Calculations with GFN1-xTB (tblite 0.8.0) were run on one candidate after the other to find which of 10 point defects in crystals that contain aluminium has a change in volume per atom of 2.52 %, with a tolerance of 0.05 %. For reference, the table below lists the distance to the site's neighbours of all candidates, taken from earlier calculations.

| candidate | crystal structure | defect | mean distance to neighbours (Å) |
|---|---|---|---|
| AlIn2AsP2 | P3m1 | Se-doped, cell of 24 atoms | 2.5513 |
| AlGa4In3P8 | Pm | Zn-doped, cell of 32 atoms | 2.5022 |
| Al3Ga2InAs3P3 | Cm | S-doped, cell of 36 atoms | 2.5086 |
| AlGa3In2P6 | Cm | 25% Cd | 2.6414 |
| Al5In2P7 | R3m | Zn-doped, cell of 42 atoms | 2.6026 |
| Al2GaInP4 | Pm | Sn-doped, cell of 32 atoms | 2.5871 |
| AlGa2As3 | Imm2 | Te-doped, +0.75% biaxial strain in the (001) plane, cell of 30 atoms | 2.7096 |
| Al2Ga3SbAs4 | R3m | Cd-doped, cell of 30 atoms | 2.6774 |
| Al5GaAs2P4 | P3m1 | In-doped, cell of 48 atoms | 2.6164 |
| Al4SbP3 | Cm | Ga-doped, cell of 32 atoms | 2.4996 |

Earlier results for point defects in crystals that contain aluminium show that those with a larger distance to the site's neighbours mostly have a larger change in volume per atom. This trend guided the choice of candidates.

1. The search opens with S-doped Al3Ga2InAs3P3, whose change in volume per atom comes out at 0.04 %.
2. Since the value falls short, a candidate with a larger distance to the site's neighbours comes next. That is Te-doped AlGa2As3 (2.7096 Å), which gives 2.50 %.

Because this result lies within the tolerance, this crystal is the one sought, identified after two runs.